**Finding the strain along [001] under uniaxial stress that gives Nb2Co2SiGe (P-4m2) a chosen density**

At which strain along [001] under uniaxial stress does Nb2Co2SiGe (P-4m2) reach a density of 7.739 g/cm³, within 0.009 g/cm³? We answer this with HSE06 calculations in VASP 6.6.1. We can run at -2.4, -1.2, 0, +1.2 and +2.4 % only.

We start at +1.2 % and obtain 7.604 g/cm³.
Next comes −1.2 %, chosen because stretching a crystal usually lowers its density and the value so far is too low. This run gives 7.692 g/cm³.
A straight line through the last two runs reaches the target at about −2.5 %. The nearest available setting is −2.4 %, which gives 7.736 g/cm³.
The target of 7.739 g/cm³ is thus met within the tolerance after three runs.